Using PBEsol in VASP 6.6.1, we look for the pressure that brings the density of Co3RuSi8 (R-3m) to 5.532 g/cm³, within 0.010 g/cm³. Keep in mind that the settings are fixed in advance. Only 0, 2, 4, 6 and 8 GPa can be used.

At 0 GPa, the first run gives a value of 5.330 g/cm³. We know that pressure raises the density. With the current value too low, this points to 2 GPa as the next setting, which gives 5.385 g/cm³. Following a straight line through the last two points, the target should lie near 7.3 GPa. So the next run is at 8 GPa, the closest setting, and gives 5.538 g/cm³. That is close enough to 5.532 g/cm³, and no further runs are needed.

The following table shows each of the runs described above, in chronological order.

```
pressure (GPa)  density (g/cm³)
0                         5.330
2                         5.385
8                         5.538
```